Calculations with r2SCAN in VASP 6.6.1 were used to find the pressure that brings the density of NaI (rock salt) to 3.894 g/cm³ within 0.030 g/cm³. Calculations are available only at 0, 1, 2, 3 and 4 GPa.

The first run, at 0 GPa, gives 3.717 g/cm³. Because pressure raises the density and the present value is too low, setting 2 GPa was taken next. It gave 4.076 g/cm³. A linear estimate based on the last two runs gives about 1.0 GPa. Of the available settings, 1 GPa is closest. It yields 3.907 g/cm³. This is within the tolerance, and the search ends after three runs.

Table of all runs, in order of execution:

```
pressure (GPa)  density (g/cm³)
0                         3.717
2                         4.076
1                         3.907
```